This search aims to find which of 12 crystals that contain magnesium reaches a mean nearest-neighbour distance of 2.5293 Å, to within 0.0300 Å. The calculations use SevenNet-0 in SevenNet, one crystal after another.

For every candidate, the mean atomic mass is known in advance and given in the following table.

| candidate | structure | mean atomic mass (u) |
|---|---|---|
| MgRu2 | cubic Laves | 75.48 |
| MgCu2 | cubic Laves | 50.47 |
| MgCo3O4 | Cm | 33.14 |
| Mg4Cd3O7 | Imm2 | 39.03 |
| Mg4As2S | P3m1 | 39.87 |
| MgZrO3 | Cm | 32.71 |
| Sr3MgO4 | Pm-3m | 43.90 |
| MgZnSe2 | Cm | 61.91 |
| Mg2CdCu3P4 | P-42m | 47.56 |
| MgS | wurtzite | 28.18 |
| MgMnSe2 | Fd-3m | 59.30 |
| Mg3BiAs | Pmm2 | 71.36 |

Past results for crystals that contain magnesium suggest that a higher mean atomic mass mostly comes with a larger mean nearest-neighbour distance. The search leans on that tendency when picking candidates.

First in line is MgS, with a calculated mean nearest-neighbour distance of 2.4647 Å.

The result falls short, which calls for a crystal with a higher mean atomic mass. The choice falls on MgZrO3, at 32.71 u, and the calculation gives 2.0402 Å.

MgZrO3 breaks the rule of thumb by moving away from the target, so more than the mean atomic mass must be at work. The search continues nonetheless. Since the value is below the target, the search moves to a crystal with a higher mean atomic mass, namely MgMnSe2 (59.30 u), which gives 2.7349 Å.

Drawing a straight line through the two latest results suggests a mean atomic mass of roughly 51.43 u. The nearest remaining candidate is MgCu2, at 50.47 u, which yields 2.6264 Å.

Following a straight line through the last two points leads to a mean atomic mass of about 42.57 u. The best match left is Sr3MgO4, with 43.90 u, and the calculation returns 2.5230 Å.

With that, the target of 2.5293 Å is met within the tolerance, and the search has found its crystal after five runs.